## Thickness of a hydrogen-capped film with (0001) faces as a control on the minimum direct gap of C (P6_3/mmc)

The aim here is to find the thickness of a hydrogen-capped film with (0001) faces at which C (P6_3/mmc) attains a minimum direct gap of 2.527 eV, to within 0.010 eV. The minimum direct gap is computed with PBEsol in VASP. It should be kept in mind that the calculations were restricted to 6.2, 8.3, 10.4 and 12.5 Å.

A first calculation at 10.4 Å gives a value of 2.468 eV. This is too low, and a single run does not show which way to go, so a second run is made at 12.5 Å. It gives 2.422 eV.

The direction of that step was wrong. Trying 8.3 Å on the other side instead, the result is 2.527 eV. With the result now inside the tolerance, the search ends. It required three runs in all.

The following table summarizes each of the runs described above, in order of execution.

```
thickness (Å)  minimum direct gap (eV)
10.4                             2.468
12.5                             2.422
8.3                              2.527
```